### Crystals of four elements screened for a target longitudinal speed of sound

We search 12 crystals of four elements for one whose longitudinal speed of sound equals 5.055 km/s within 0.100 km/s. Each candidate requires a calculation with PBEsol, carried out in VASP.

For all candidates, the mean atomic mass is known in advance:

```
candidate	structure	mean atomic mass (u)
CaMg2Hg3O6	C2/m	65.5
Ca6Sb2AsN	Fm-3m	57.3
AlB2AsP2	I-4m2	30.9
K2AgAuO4	P-1	55.9
AlGa3BiSb3	Pmm2	101.3
Rb2KNb3O9	P3m1	42.2
Al3Ga2AsP4	R3m	41.9
AlGa4AsP4	R3m	50.5
GePbTeSe	R3m	121.6
ZrTiCo2Sb2	P-4m2	83.4
Al2GaBi2P	Imm2	95.4
Ga2In2Sb3P	Amm2	95.7
```

Earlier results for crystals of four elements show that those with a higher mean atomic mass mostly have a lower longitudinal speed of sound. This guides the choice of the next candidate. The search opens with Rb2KNb3O9. Its longitudinal speed of sound is 5.590 km/s. This is too high, so a crystal with a higher mean atomic mass is chosen next: AlGa4AsP4, with a mean atomic mass of 50.5 u. It gives 6.046 km/s. This departs from the rule of thumb: AlGa4AsP4 lies further from the target. The mean atomic mass is thus not the only factor, and the search proceeds. Since the value lies above the target, Ca6Sb2AsN follows, with its higher mean atomic mass of 57.3 u. It yields 5.091 km/s. The result falls within the tolerance, and the search among the crystals stops here after three runs.